Runs in VASP with PBEsol are used to find the biaxial strain in the (0001) plane at which the density of PdTe2 (CdI2 type) comes to 8.52 g/cm³, to within 0.01 g/cm³. No setting other than -3, -2, -1 and 0 % can be run.

Starting at 0 %, the value comes out at 8.38 g/cm³. So far the result is too low. It is known that stretching a crystal usually lowers its density. The search therefore moves to -2 %, which gives 8.52 g/cm³. This lies close enough to the target of 8.52 g/cm³, and the search stops after two runs.